### Matching a set value of minimum direct gap in a screen of crystals that contain lead

Among 13 crystals that contain lead, one with a minimum direct gap of 1.36 eV, within 0.05 eV, was sought. The minimum direct gap was calculated for one candidate at a time with SIESTA at the vdW-DF-cx level.

The table below gives the formation energy of each candidate, as obtained in earlier calculations.

| candidate | structure | formation energy (eV/atom) |
|---|---|---|
| MgPbO2 | P4/nmm | -1.785 |
| ZnPbS2 | Cm | -0.663 |
| ZrTiPb2O6 | P4mm | -2.647 |
| ZrTiPb2O6 | Pmm2 | -2.638 |
| GePbO2 | Cm | -1.206 |
| MgPbO2 | P4mm | -1.746 |
| GePbO2 | P4mm | -1.248 |
| ZrSnPb2O6 | I4mm | -2.189 |
| BaHf2PbO6 | Amm2 | -3.299 |
| ZrSn2Pb3O9 | Pmm2 | -1.969 |
| TaPb2BiO6 | R-3 | -1.998 |
| CsPbBr3 | cubic perovskite | -1.651 |
| ZrHfPb2O6 | I4mm | -2.802 |

Since, for crystals that contain lead, a higher formation energy has mostly been accompanied by a smaller minimum direct gap in earlier results, candidates are chosen with this in view.

ZrTiPb2O6 (P4mm) was calculated first, yielding a minimum direct gap of 2.70 eV. Since the last result was too high, a candidate with a higher formation energy was taken. For GePbO2 (Cm) (-1.206 eV/atom), 1.34 eV was obtained. This crystal is therefore the one that was sought, and the search is ended.